We want the strain along [0001] under uniaxial stress at which Y2InN3 (P-3m1) has a volume per atom of 13.820 Å³. A tolerance of 0.020 Å³ is allowed. The runs use PET-OMAD-S in UPET 0.3.1. The setting is limited to a fixed set. It can take -2, -1, 0, +1 and +2 %, and nothing in between.

The search begins at 0 %, where the value is 13.702 Å³.

The current result is too low. We know that stretching a crystal usually gives it more volume. So we move to +2 %. The result there is 13.864 Å³.

From the last two runs, a linear estimate gives about +1.5 %. The closest setting we can use is +1 %. This gives 13.781 Å³.

No setting meets the target. +1 % and +2 % are neighbours, and 13.820 Å³ lies between their results. Neither result is within the tolerance. The closest is +1 %, with 13.781 Å³. A straight line between the two results reaches 13.820 Å³ at about +1.5 %.